Using HSE06@PBE in GPAW, we will calculate the band gap of 12 crystals that contain mercury one by one until we find one at 1.95 eV, allowing a deviation of 0.05 eV. One detail to keep in mind is that the crystal structures were relaxed with PBEsol before these calculations were made.

The mean atomic mass of each candidate is already known, as listed in the table below.

```
candidate,mean atomic mass (u)
Zn2BeHgTe4 (I-42m),106
MgIn4HgS8 (F-43m),67
KHgO (C2/m),85
MgHgSe2 (Pm),96
Be2HgSeS2 (Imm2),60
HgTe (P3_221),164
Cd5HgTeSe5 (Cm),107
GaInHgSe4 (Aem2),100
Cs2HgS2O6 (R-3m),57
Hg4Pb4SeS7 (Cm),121
Zn2CdHgSe4 (Pm),95
KHgS (C2/m),91
```

What do earlier results for crystals that contain mercury tell us? Mostly, a higher mean atomic mass goes together with a smaller band gap, and we will let this guide the choice. To start, we calculate KHgS and obtain 1.69 eV. That falls short, so the next candidate is KHgO, with a lower mean atomic mass of 85 u. Its result is 1.64 eV. Contrary to expectation, KHgO moved the result away from the target. The mean atomic mass alone does not decide the outcome, and the search goes on. Because the result is too low, we choose MgIn4HgS8, whose mean atomic mass of 67 u is lower. Its result is 1.93 eV. Here we have found the crystal we wanted, after three runs.